**Searching films that contain arsenic for a chosen minimum direct gap**

We search among 11 films that contain arsenic for one with a minimum direct gap of 0.47 eV. A difference of 0.05 eV is allowed. Each candidate is calculated in turn with PBE in the unnamed plane-wave code. Earlier calculations give the mean nearest-neighbour distance of each candidate. The table below lists them.

| candidate | crystal structure | film | mean nearest-neighbour distance (Å) |
|---|---|---|---|
| Ga5As2P3(11-20) | R3m | 7.9 Å | 2.382 |
| GaInSbAs(11-20) | R3m | 6.6 Å | 2.609 |
| In5AsP4(100) | Imm2 | 8.5 Å | 2.565 |
| Ga6Sb3AsP2(10-10) | P31m | 18.7 Å | 2.469 |
| Al2GaAsP2(010) | Imm2 | 17.8 Å | 2.386 |
| InAs(110) | – | 13 Å, As at the surface | 2.661 |
| In4As2PN(010) | Cm | 8.3 Å | 2.377 |
| GaIn2As2N(100) | Imm2 | 3.9 Å | 2.154 |
| Al3Ga3Sb2As4(010) | Cm | 12.5 Å | 2.513 |
| Al2Ga3SbAs4(010) | Imm2 | 4.1 Å | 2.446 |
| AlGaInAs3(010) | – | 10 Å, As at the surface | 2.508 |

Among films that contain arsenic, a larger mean nearest-neighbour distance mostly goes with a smaller minimum direct gap. Earlier results show this. It guides our choice.

First we calculate Al2GaAsP2(010). Its minimum direct gap is 1.64 eV.

The value is above the target. Next comes GaInSbAs(11-20), whose mean nearest-neighbour distance is larger at 2.609 Å. The result is 0.47 eV.

It is within the tolerance, so the search ends with this crystal.